We want to find, among 13 films that contain tin, one with an ionisation energy of 8.23 eV give or take 0.10 eV. Each candidate is calculated in turn using VASP with r2SCAN. Here is the mean nearest-neighbour distance for each candidate, as found in earlier calculations.

| candidate | crystal structure | film | mean nearest-neighbour distance (Å) |
|---|---|---|---|
| GeSn2N4(010) | P2_1/m | 6.6 Å | 1.8835 |
| Rb2SnBr6(111) | Fm-3m | 6.1 Å | 2.8342 |
| PbSnS2(010) | Amm2 | 10.3 Å | 2.5851 |
| GeSnO4(001) | I4_1/a | 10.7 Å | 1.8552 |
| ZrSnS4(110) | Imma | 7.7 Å | 2.4433 |
| HfSnO4(001) | P2_1/m | 13.6 Å | 2.0527 |
| SnSe(001) | rock salt | 15.0 Å | 2.8449 |
| MgSnAs2(110) | I-42d | 4.3 Å | 2.5267 |
| CdSnAs2(110) | I-42d | 6.5 Å | 2.5985 |
| GeSnSeS(11-20) | R3m | 6.0 Å | 2.4546 |
| Sn4PbSe5(110) | I4/mmm | 9.0 Å | 2.9303 |
| SnO2(101) | rutile | 10.7 Å | 2.0295 |
| Sn3TeSe2(100) | Immm | 8.7 Å | 2.8139 |

In earlier results for films that contain tin, the ionisation energy was mostly lower where the mean nearest-neighbour distance was larger. We use that to pick the next candidate.

The first candidate is SnSe(001), and its ionisation energy comes out at 4.01 eV.

That is too low, so we move to a crystal with a smaller mean nearest-neighbour distance: GeSnO4(001), at 1.8552 Å. It gives 8.19 eV.

This crystal meets the target within the tolerance. The search took two runs in total.